# Progress report: searching crystals of space group Amm2 that contain nitrogen for a chosen density of states near the Fermi level

Using PBEsol in the unnamed code, we calculate the density of states near the Fermi level of 10 crystals of space group Amm2 that contain nitrogen one at a time until we find one at 0.29 states/eV per atom, within 0.02 states/eV per atom.

We start from the volume per atom of each candidate, which earlier calculations provide:

| candidate | volume per atom (Å³) |
|---|---|
| Ta2Cr3CN4 | 9.1 |
| Ta2WCN2 | 10.5 |
| Nb2WCN2 | 10.6 |
| ZrMo3CN3 | 10.4 |
| ZrTiW2N2 | 12.9 |
| ZrW2MoN2 | 13.0 |
| V3CN2 | 9.2 |
| V2WCN2 | 9.1 |
| Ta2VCN2 | 10.9 |
| ZrNbW2N2 | 13.3 |

A useful guide comes from earlier results for crystals of space group Amm2 that contain nitrogen: where the volume per atom is larger, the density of states near the Fermi level is mostly higher as well.

The first candidate is V2WCN2, and its density of states near the Fermi level comes out as 0.15 states/eV per atom.

This falls short of the target. A candidate with a larger volume per atom is needed, and ZrMo3CN3, with a volume per atom of 10.4 Å³, gives 0.52 states/eV per atom.

From a linear estimate through the last two points, the target corresponds to a volume per atom near 9.6 Å³. The closest candidate left is V3CN2, at 9.2 Å³, which yields 0.29 states/eV per atom.

That matches the target of 0.29 states/eV per atom within the tolerance, and the search ends after three runs.